**Finding the strain along [111] under uniaxial stress that gives EuO (rock salt) the wanted transverse strain**

At which strain along [111] under uniaxial stress does the transverse strain of EuO (rock salt) reach 0.234 %, within 0.020 %? I answer this question with MACE-MPA-0 calculations in MACE 0.3.16. For this question, I am limited to -1, -0.5, +0.5 and +1 %.

A run at +0.5 % comes first, and it yields -0.123 %. My result is too low at this point. Since a crystal that is stretched in one direction usually shrinks across it, the next setting should be -0.5 %. It gives 0.123 %. The linear estimate from the last two runs puts the target at about -0.95 %. The nearest setting I can use is -1 %, and there I get 0.248 %. The result is close enough to the target, so I end the search after three runs.